Here we search for the biaxial strain in the (001) plane that brings the minimum optical phonon frequency of FeS2 (Pnnm) to 217 cm⁻¹, to within 1 cm⁻¹. Each trial is a calculation with r2SCAN in VASP. Only -2, -1, 0, +1 and +2 % are available as settings for the runs, and any answer must be chosen from among them.

We begin with a first run at 0 %, which gives 212 cm⁻¹. That lies below the target, and one run alone cannot tell us the direction. A second run at -1 % gives 214 cm⁻¹.

A straight line through the last two runs reaches the target at about -2.5 %. The nearest setting available is -2 %, and it gives 217 cm⁻¹. That result is close enough to the target, 217 cm⁻¹, and the search ends after three runs.